Dependence of the mean nearest-neighbour distance of SiGeN2O (Cm) on biaxial strain in the (001) plane

The question is at which biaxial strain in the (001) plane the mean nearest-neighbour distance of SiGeN2O (Cm) comes to 1.692 Å to within 0.001 Å. It is answered by calculations with SCAN in VASP 6.6.1. Only the settings -3.6, -2.4, -1.2 and 0 % are available for the calculations.

First setting: -3.6 %. Result: 1.689 Å.

The current result is too low. It is known that stretching a crystal usually moves its atoms apart, so the search moves to -2.4 %, where the value is 1.692 Å.

With 1.692 Å, the run at -2.4 % satisfies the target, so the search stops here after two runs.